Crystals of space group P-3m1: selection by maximum zone-centre phonon frequency without LO shift

The task is to find which of 12 crystals of space group P-3m1 has a maximum zone-centre phonon frequency without LO shift of 926.90 cm⁻¹, within 30.00 cm⁻¹. Single-candidate runs with MACE-MPA-0+D3(BJ) in MACE 0.3.16 are used.

For each candidate, the mean nearest-neighbour distance from earlier calculations is as follows.

```
candidate   mean nearest-neighbour distance (Å)
BaSr2Ti3O9                               2.1305
HfTiS4                                   2.4790
KNaSeO4                                  1.9110
Al2HgSiO6                                1.8580
Sr3CaNb2O9                               2.1451
BaHfN2O8                                 1.5531
SrCa2Te3                                 3.1808
Ba2SrTi3O9                               2.1499
ScGaCu2O4                                1.9066
BaSr2Hf3O9                               2.2302
BaSr2Zr3O9                               2.2550
TiSn3Se8                                 2.6770
```

For crystals of space group P-3m1, earlier results indicate that the maximum zone-centre phonon frequency without LO shift is mostly lower when the mean nearest-neighbour distance is larger. This is used to select candidates.

The search begins with Ba2SrTi3O9, for which the calculated maximum zone-centre phonon frequency without LO shift is 765.79 cm⁻¹. Too low. Moving to a smaller mean nearest-neighbour distance, ScGaCu2O4 (1.9066 Å) is calculated next and gives 701.35 cm⁻¹. With ScGaCu2O4, the result moved away from the target instead of toward it. The mean nearest-neighbour distance alone does not decide, and the search is continued. Since the result falls short of the target, the search turns to BaHfN2O8, whose mean nearest-neighbour distance is smaller, at 1.5531 Å. Its result is 947.55 cm⁻¹. This crystal satisfies the tolerance for the target value 926.90 cm⁻¹, which ends the search after three runs.